This section looks for the biaxial strain in the (100) plane at which the volume per atom of Cd4TeSe3 (Cm) comes to 30.05 Å³ (to within 0.05 Å³). The calculations use vdW-DF-cx in SIESTA. The choice of settings is limited to -1.2, 0, +1.2 and +2.4 %, and no further values can be calculated.

Starting at 0 %, we obtain 29.70 Å³. The value so far is too low. Since stretching a crystal usually gives it more volume, the next setting to try is +1.2 %, which gives 30.06 Å³. Since this is close enough to 30.05 Å³, the search ends at this point.